Target Young's modulus: 137.7 GPa, within 6.0 GPa. Candidates: 9 crystals of two elements. Calculated one by one, SCAN, GPAW.

Each candidate already has a calculated mean nearest-neighbour distance. The values are below.

```json
[
  {"candidate": "LiBr (rock salt)", "mean nearest-neighbour distance (Å)": 2.7405},
  {"candidate": "GaP (wurtzite)", "mean nearest-neighbour distance (Å)": 2.3686},
  {"candidate": "GeS (rock salt)", "mean nearest-neighbour distance (Å)": 2.6921},
  {"candidate": "GeSe (rock salt)", "mean nearest-neighbour distance (Å)": 2.8014},
  {"candidate": "AlP (wurtzite)", "mean nearest-neighbour distance (Å)": 2.3668},
  {"candidate": "SnC (zinc blende)", "mean nearest-neighbour distance (Å)": 2.1821},
  {"candidate": "SnS (rock salt)", "mean nearest-neighbour distance (Å)": 2.9014},
  {"candidate": "ZnTe (zinc blende)", "mean nearest-neighbour distance (Å)": 2.6277},
  {"candidate": "SiC (zinc blende)", "mean nearest-neighbour distance (Å)": 1.8884}
]
```

For crystals of two elements, a larger mean nearest-neighbour distance mostly goes with a lower Young's modulus. That is from earlier results. We use it to pick the next candidate. Started with GeS. Got 127.8 GPa. This is below the target, so a crystal with a smaller mean nearest-neighbour distance is next: ZnTe, with 2.6277 Å. It gives 67.3 GPa. ZnTe breaks the trend. Cannot rely on mean nearest-neighbour distance alone. Search goes on. Under target, so smaller mean nearest-neighbour distance next. Candidate GaP, mean nearest-neighbour distance 2.3686 Å. Result: 138.2 GPa. This crystal is the one we wanted. Search done after three runs.